**Which of the crystals that contain titanium has the effective electron mass we want**

Here the search runs over 11 crystals that contain titanium: the aim is an effective electron mass of 1.192 mₑ, within 0.100 mₑ, and each candidate is calculated on its own with rSCAN in VASP 6.6.1. The structures used here come from an earlier relaxation with PBE, a different method from the one used for the values. Previous calculations supply the minimum direct gap of all the candidates, gathered in the table below.

| candidate | structure | minimum direct gap (eV) |
|---|---|---|
| TiO2 | P3_121 | 3.85 |
| Mg2ZrTiO6 | P4/mmm | 1.74 |
| ZrTi3O8 | P-4m2 | 2.56 |
| ZrTiSn2O6 | Amm2 | 1.85 |
| TiSiO4 | P6_3mc | 4.40 |
| HfTiO4 | I-4m2 | 2.81 |
| TiSiO4 | F-43m | 4.60 |
| Ba3HfTi2O9 | Amm2 | 2.90 |
| Mg2ZrTiO6 | Amm2 | 3.57 |
| ZrTiS4 | P-4m2 | 0.58 |
| BaSr2Ti2SnO9 | P3m1 | 2.88 |

Among crystals that contain titanium, a larger minimum direct gap has usually gone hand in hand with a larger effective electron mass. That pattern steers the search.

The first candidate is ZrTi3O8, with an effective electron mass of 0.741 mₑ. That is too low, so the next candidate should have a larger minimum direct gap: Ba3HfTi2O9, with 2.90 eV. It gives 0.938 mₑ. A straight line through the last two results puts the target at a minimum direct gap of about 3.34 eV. The nearest of the remaining candidates is Mg2ZrTiO6 (Amm2), at 3.57 eV, and it gives 0.523 mₑ. Here the rule of thumb fails: the value for Mg2ZrTiO6 (Amm2) moves away from the target, so the minimum direct gap cannot be all that matters. The search carries on. To bring the value up, the next choice has a larger minimum direct gap: TiSiO4 (P6_3mc), at 4.40 eV, giving 3.106 mₑ. From the last two results, the linear estimate is a minimum direct gap of about 3.78 eV. TiO2 comes nearest among those not yet tried, with 3.85 eV, and gives 1.221 mₑ. This is the crystal being sought, so the search ends here.